# Tuning the volume per atom of ZnSnP2 (I-42d) by biaxial strain in the (001) plane

This search aimed to find the biaxial strain in the (001) plane that brings the volume per atom of ZnSnP2 (I-42d) to 22.056 Å³, within 0.040 Å³. All runs used PBEsol+D3(BJ) in GPAW. Runs were only possible at -2, -1, 0, +1 and +2 %.

The search began at 0 %. The result was 21.651 Å³. Because stretching a crystal usually gives it more volume and the last result was too low, the next setting followed directly: +2 %. Its run gave 22.048 Å³. That result met the target of 22.056 Å³, and no further runs were made.